The task is to find, among 9 crystals of space group Cm, a crystal with a formation energy of -0.376 eV/atom. The tolerance is 0.010 eV/atom. The calculations use PBE+D3(BJ) in Quantum ESPRESSO 7.5, one candidate at a time. For every candidate, the mean atomic mass is known beforehand. The following table gives it.

| candidate | mean atomic mass (u) |
|---|---|
| AlInS3 | 47.6 |
| Cd2SbPS6 | 57.0 |
| CuBrCl | 59.6 |
| AlB2PN2 | 17.9 |
| AlInSe3 | 75.7 |
| AlInTe3 | 104.9 |
| Ga4N3Cl3 | 42.7 |
| InSb3Te4Se2 | 114.8 |
| Bi2Sb2Se3S3 | 99.5 |

Earlier results for crystals of space group Cm show a pattern. Those with a higher mean atomic mass mostly have a higher formation energy. This guides our choice among them.

1. The first candidate is Ga4N3Cl3. Its formation energy comes out at -0.598 eV/atom.
2. This result is too low. A crystal with a higher mean atomic mass is tried next. That is AlInSe3, with a mean atomic mass of 75.7 u. It gives -0.614 eV/atom.
3. Against the rule of thumb, AlInSe3 moved the value away from the target. The mean atomic mass is therefore not the only thing that matters. The search proceeds. Since the result is too low, the next candidate has a higher mean atomic mass. It is AlInTe3, whose mean atomic mass is 104.9 u. The calculation gives -0.266 eV/atom.
4. The last two results define a straight line. That line reaches the target at a mean atomic mass of about 95.7 u. Of the candidates left, Bi2Sb2Se3S3 is nearest (99.5 u). It yields -0.381 eV/atom.

This is within the tolerance of the target. This crystal is the one we were looking for.